We look for a crystal with a work function of 4.89 eV, give or take 0.05 eV, among 15 films with (010) faces that contain silicon. The work function is computed for one candidate after another, with PBE in VASP 6.6.1. Below is the mean nearest-neighbour distance of each candidate, as found in earlier calculations.

```
candidate	crystal structure	film	mean nearest-neighbour distance (Å)
Si5SnC2(010)	Cm	7.1 Å	2.013
TiNbSi4(010)	Amm2	3.6 Å	2.467
HfTiSi2(010)	P2_1/m	9.3 Å	2.509
NiIrSi2(010)	Pmn2_1	10.5 Å	2.344
Pt2SiGe(010)	Pmc2_1	6.1 Å	2.384
TiNiSi(010)	Pnma	7.3 Å	2.366
YbZrSi2(010)	Amm2	8.2 Å	2.636
Pd2SiGe(010)	Pmc2_1	18.8 Å	2.471
NiRuSi2(010)	Pmn2_1	16.4 Å	2.342
Ti2PdPtSi4(010)	–	13 Å, Pd at the surface	2.500
ScNbSi2(010)	Pmc2_1	15.6 Å	2.535
ScNbSi4(010)	Amm2	3.6 Å	2.471
ZrSi(010)	Pnma	9.5 Å	2.566
CoNi2IrSi4(010)	–	12 Å, Co at the surface	2.300
CoNiSi2(010)	Pmc2_1	11.6 Å	2.257
```

Past results for films with (010) faces that contain silicon point the way: a larger mean nearest-neighbour distance has mostly come with a smaller work function, and the choice follows from that.

We start with Pt2SiGe(010), which gives a work function of 4.75 eV. Too low a value calls for a smaller mean nearest-neighbour distance. The candidate NiIrSi2(010), with 2.344 Å, is calculated next and gives 4.91 eV. With that, the crystal we were after is found, after two runs.